The question for this entry: which of 15 crystals that contain aluminium has an estimated Vickers hardness of 7.7 GPa, within 0.3 GPa? We calculate the estimated Vickers hardness with PET-OMat-S in UPET, one candidate at a time.

The following table collects the formation energy of the candidates from earlier calculations.

```
candidate      structure  formation energy (eV/atom)
AlGa4P4N             R3m                     -0.3887
Al4SbAs2P          P-42m                     -0.3956
Al3P2N             I-4m2                     -0.6781
Al6GaSb2As5          R3m                     -0.3371
AlIn6Sb3As4          R3m                     -0.1702
AlIn4AsN4           Imm2                     -0.1405
Al3Ga2InAs5P          Cm                     -0.3896
Al6As5P               Cm                     -0.5030
AlGa4InN6             Cm                     -0.5444
Al7As2P3N2          Imm2                     -0.5856
AlGa5As4P2            P1                     -0.3836
AlB2AsP2           I-4m2                     -0.1829
Al2GaP2N            Imm2                     -0.5133
Al8GaInP10            Pm                     -0.5599
Al2GaInSb2As2         Pm                     -0.2177
```

Earlier results tell us that for crystals that contain aluminium, the estimated Vickers hardness is mostly lower when the formation energy is higher. That guides the choice here.

First up is Al8GaInP10, with a result of 6.9 GPa. Below target, so we go to Al7As2P3N2, whose formation energy is lower at -0.5856 eV/atom. Result: 7.8 GPa. That is close enough to 7.7 GPa, and this crystal is the one we were after.